**Protocol: finding a chosen minimum direct gap within a set of crystals of two elements**

The minimum direct gap is to be calculated with LDA in GPAW, one crystal at a time, until one of 9 crystals of two elements is found with a value of 1.035 eV, within 0.100 eV. Structural relaxation was not part of these runs. It had been done before, with r2SCAN+D3(BJ).

The following table lists the candidates with their mean atomic mass, which is known beforehand.

| candidate | structure | mean atomic mass (u) |
|---|---|---|
| BeCl2 | fluorite | 26.64 |
| InTe | R3m | 121.21 |
| BeCl2 | CdI2 type | 26.64 |
| P2O3 | Fd-3m | 21.99 |
| SbI3 | P6_3 | 125.62 |
| AlSe | C2/m | 52.98 |
| GaSe | R3m | 74.35 |
| TeI | Aea2 | 127.25 |
| Sb2S3 | Pnma | 67.94 |

For crystals of two elements, earlier results suggest that the mean atomic mass and the minimum direct gap mostly move in opposite directions. Candidates with a higher mean atomic mass are therefore expected to have a smaller minimum direct gap. The first candidate is SbI3, with a minimum direct gap of 1.869 eV. The value is too high, so the search turns to a higher mean atomic mass: TeI, at 127.25 u, gives 1.023 eV. That is within the tolerance, so this is the crystal the search was meant to find.